## ZrMnIrGe (F-43m): finding the share of Ge replaced by Si that gives the wanted effective hole mass

At what share of Ge replaced by Si does the effective hole mass of ZrMnIrGe (F-43m) reach 0.367 mₑ, within 0.004 mₑ? We answer this with r2SCAN calculations in the unnamed plane-wave code. The calculations can be done at 0, 33.3, 66.7 and 100 %. No other settings are available.

The first try is at 33.3 %, and it gives 0.338 mₑ. Too low. We do not yet know which way the setting should move. A second run at 66.7 % gives 0.365 mₑ. This is close enough to the target of 0.367 mₑ, and we stop after two runs.